Finding the biaxial strain in the (10-10) plane that gives Sc2AlN3 (P-3m1) a wanted basal-plane lattice thermal conductivity at 300 K

At which biaxial strain in the (10-10) plane does the basal-plane lattice thermal conductivity at 300 K of Sc2AlN3 (P-3m1) reach 14.22 W/(m K), within 0.50 W/(m K)? This is answered with PET-OMat-S calculations in UPET. The available settings are 0, +1, +2 and +3 %. Runs at other values are not possible.

At 0 % the result is 17.22 W/(m K). Next run: +2 %, which gives 11.05 W/(m K). It was chosen because the first run used a setting at one end of the range and gave too high a value, so all remaining candidates lie on one side. Drawing a straight line through the last two points puts the target near +1.0 %. We run at +1 %, the closest setting, and get 14.32 W/(m K). Since this lies within the tolerance, the setting is accepted and the search ends.